Calculations with CHGNet 0.3.0+D3(BJ), run in the chgnet package, can tell us at which biaxial strain in the (001) plane the mean nearest-neighbour distance of SiO2 (C2) comes to 1.6257 Å, within a tolerance of 0.0004 Å. It helps to keep in mind that the calculations cover just -2, -1, 0, +1 and +2 %, and nothing beyond these settings.

Starting at 0 %, the calculation returns 1.6237 Å.

It is known that stretching a crystal usually moves its atoms apart. Because the result obtained so far is too low, the next run uses +1 %, and it yields 1.6258 Å.

With this, the target of 1.6257 Å is met within the tolerance, and no further runs are needed.